This search looks for the biaxial strain in the (0001) plane that brings the mean nearest-neighbour distance of Cd2SeS (R3m) to 2.563 Å, to within 0.001 Å, using Stillinger-Weber in LAMMPS. Because runs can only be performed at 0, +0.5, +1 and +1.5 %, the question comes down to choosing among these settings.

A first calculation at +0.5 % yields 2.554 Å.

So far the result is too low. Physics offers a guide here: stretching a crystal usually moves its atoms apart. Following that hint, the next run uses +1.5 % and yields 2.563 Å.

This is within the tolerance of the target value, so no further runs are needed.